At what pressure would the change in volume per atom of Ni2SiGe (P2_1/m) reach -2.4 %, within 0.2 %? Calculations with PBE in VASP were used to find out. Only a fixed set of settings was available for the simulations: 2, 4, 6 and 8 GPa.

The initial run was made at 8 GPa and gave -4.7 %. The first run had used the setting at one end of the range, and its value came out too low. That left only settings on one side, so the next run used 6 GPa, which gave -3.7 %.

The last two runs, joined by a straight line, pointed to roughly 3.4 GPa. At 4 GPa, the closest setting on offer, the result was -2.5 %. That was close enough to -2.4 %, and the search ended after three runs.